### Selecting among crystals that contain titanium a crystal with a prescribed formation energy

Among 9 crystals that contain titanium, one is sought whose formation energy equals -0.45 eV/atom within 0.04 eV/atom. The candidates are calculated one after the other with PET-OMat-S in UPET 0.3.1.

The table below lists the mean nearest-neighbour distance of each candidate, as obtained in earlier calculations.

| candidate | mean nearest-neighbour distance (Å) |
|---|---|
| TiWSiC (Pmm2) | 2.287 |
| TiTa (P4/mmm) | 2.788 |
| ZrTiS4 (P-4m2) | 2.473 |
| MgTi (WC type) | 2.911 |
| TiNiSiGe (Pmn2_1) | 2.445 |
| TiH2 (I4/mmm) | 1.916 |
| TiW (Cmmm) | 2.746 |
| TiPtSi2 (Pmn2_1) | 2.569 |
| HfTi7Si8 (Cm) | 2.495 |

Among crystals that contain titanium, a larger mean nearest-neighbour distance has in earlier results mostly gone with a higher formation energy, and the search is guided accordingly. The first candidate is MgTi, whose formation energy comes out as 0.21 eV/atom. The result lies above the target. The next choice is therefore ZrTiS4, whose mean nearest-neighbour distance of 2.473 Å is smaller. Its result is -1.12 eV/atom. A straight line through the last two results puts the target at a mean nearest-neighbour distance of about 2.694 Å. Of the crystals left, TiW comes nearest, with 2.746 Å. It gives -0.01 eV/atom. The last two results, joined by a straight line, point to a mean nearest-neighbour distance of about 2.638 Å. The nearest candidate left is TiPtSi2 (2.569 Å), which gives -0.58 eV/atom. The search therefore ends without a match. On the evidence of the results so far and the rule that guided the search, the wanted crystal should have a mean nearest-neighbour distance between 2.569 Å and 2.746 Å, yet none of the untried candidates falls within that interval. The closest value obtained was that of TiPtSi2, at -0.58 eV/atom.